The aim is to determine the volume per atom at which the pressure of Zr (diamond) reaches -0.1 GPa to within 0.3 GPa. The question is addressed through calculations with revPBE in VASP. Runs were possible at 29.417, 31.976, 33.255 and 35.813 Å³ only, and the discussion below is confined to these settings.

The search begins at 33.255 Å³, where the result is -1.1 GPa. At 31.976 Å³, the calculation gives 0.1 GPa. This setting was selected because the preceding value was too low and because a smaller volume means a higher pressure. As this value is within the tolerance of the target, the search is concluded, having required two runs in total. Between the runs, interpolation gives about 32.19 Å³ as the setting at which the value would be exactly -0.1 GPa.